Worked problem: a target electron affinity among films with (11-20) faces

Using PBE in SIESTA 5.4.2, candidates among 14 films with (11-20) faces are calculated one by one until one has an electron affinity within 0.10 eV of 2.81 eV.

Earlier calculations give the following values of band gap for the candidates.

<table>
<tr><th>candidate</th><th>crystal structure</th><th>film</th><th>band gap (eV)</th></tr>
<tr><td>Sr2PH(11-20)</td><td>P3m1</td><td>6.6 Å</td><td>1.21</td></tr>
<tr><td>ScAlN2(11-20)</td><td>R-3m</td><td>6.1 Å</td><td>1.31</td></tr>
<tr><td>ZnSiN2(11-20)</td><td>R3m</td><td>6.2 Å</td><td>1.49</td></tr>
<tr><td>MgZnO2(11-20)</td><td>R3m</td><td>8.2 Å</td><td>2.01</td></tr>
<tr><td>CsNaCl2(11-20)</td><td>R-3m</td><td>8.9 Å</td><td>4.66</td></tr>
<tr><td>MgZnHgS3(11-20)</td><td>P3m1</td><td>4.0 Å</td><td>2.69</td></tr>
<tr><td>In2CS(11-20)</td><td>R3m</td><td>5.8 Å</td><td>0.42</td></tr>
<tr><td>Zn2SeS(11-20)</td><td>R3m</td><td>4.0 Å</td><td>2.91</td></tr>
<tr><td>InBP2(11-20)</td><td>P3m1</td><td>3.6 Å</td><td>1.01</td></tr>
<tr><td>Ge2PbTe3(11-20)</td><td>–</td><td>13 Å, Pb at the surface</td><td>0.55</td></tr>
<tr><td>Al2InP3(11-20)</td><td>P3m1</td><td>6.0 Å</td><td>0.59</td></tr>
<tr><td>MgSnAs2(11-20)</td><td>R3m</td><td>8.7 Å</td><td>0.54</td></tr>
<tr><td>ScTaPd2Sn2(11-20)</td><td>R3m</td><td>4.5 Å</td><td>0.24</td></tr>
<tr><td>NaSbSeS(11-20)</td><td>R3m</td><td>4.1 Å</td><td>1.87</td></tr>
</table>

For films with (11-20) faces, earlier results suggest that a larger band gap mostly comes with a smaller electron affinity. The candidates are picked with this in mind. Candidate one, In2CS(11-20), has an electron affinity of 4.14 eV. Above the target: a larger band gap is needed, and NaSbSeS(11-20), at 1.87 eV, gives 2.75 eV. Match found. The search is complete after two runs.